### Screening oxygen-doped crystals that contain chlorine for change in volume per atom

This entry seeks, among 9 oxygen-doped crystals that contain chlorine, one with a change in volume per atom of -1.040 %, within 0.060 %. The change in volume per atom is calculated for one candidate at a time with PBEsol in the unnamed code.

Earlier calculations give the distance to the site's neighbours of each candidate, as listed below.

| candidate | crystal structure | defect | mean distance to neighbours (Å) |
|---|---|---|---|
| PbClF | Pmmn | O-doped, −2% biaxial strain in the (100) plane, cell of 24 atoms | 2.393 |
| Cs5RbCl6 | P-3m1 | O-doped, cell of 36 atoms | 3.201 |
| Li5NCl2 | R-3m | O-doped, cell of 32 atoms | 2.099 |
| CsHClF | Ima2 | O-doped, cell of 32 atoms | 1.029 |
| Sc7Cl10 | C2/m | O-doped, cell of 34 atoms | 1.983 |
| Ca2NCl | R-3m | O-doped, cell of 28 atoms | 2.445 |
| KCl | Immm | O-doped, −1% biaxial strain in the (110) plane, cell of 32 atoms | 2.949 |
| K4Br3Cl | Im-3m | O-doped, cell of 32 atoms | 3.214 |
| Rb2MnCl6 | Fm-3m | O-doped, cell of 36 atoms | 1.604 |

Among oxygen-doped crystals that contain chlorine, a larger distance to the site's neighbours has mostly gone with a smaller change in volume per atom in earlier results, and the search uses this to choose.

A first calculation, for O-doped Rb2MnCl6, yields -0.706 %.

Too high a value calls for a larger distance to the site's neighbours. The candidate O-doped Sc7Cl10, with 1.983 Å, is calculated next and gives -1.078 %.

This crystal matches the target of -1.040 % and is the one that was looked for. The search ends after two runs.